The question is which of 17 crystals that contain zinc has a longitudinal speed of sound of 4.7 km/s, to within 0.1 km/s. The longitudinal speed of sound is calculated for one candidate at a time with PET-MAD-S 1.6 in UPET.

Below, for each candidate, is its mean atomic mass, which is known beforehand.

```
candidate     structure  mean atomic mass (u)
ZnPbS2             R-3m                  84.2
Zn5Cd2Te7           R3m                 103.2
Zn2CdBr4F2       I4/mmm                  66.8
Zn2AlAgSe2S2       Fmm2                  61.0
MgZnCd4S6          P3m1                  61.0
Mg3Zn2Cd4Se9         Cm                  75.8
HfZnF6              R-3                  44.7
Zn3Cd3Te4Se2         Pm                 100.1
ZnPbP2            P-4m2                  83.6
ZnGaCuSb2          Pmmm                  88.4
LiY2Zn8In          Pmmm                  68.6
Zn4SeS3            P3m1                  54.6
Li2ZnSiS4           I-4                  29.4
ZnSiO3              R3c                  28.3
ZnBeS2             P3m1                  34.6
Zn4TeS3              Cm                  60.7
Zn5TeS4             R3m                  58.3
```

The choice is steered by earlier results for crystals that contain zinc, in which mean atomic mass and longitudinal speed of sound mostly move in opposite directions, a higher mean atomic mass going with a lower longitudinal speed of sound.

A first run on MgZnCd4S6 returns a longitudinal speed of sound of 4.5 km/s.

As the result is below the target, the next candidate should have a lower mean atomic mass. Zn4TeS3, at 60.7 u, comes out at 4.8 km/s.

That matches the target of 4.7 km/s. Search closed after two runs.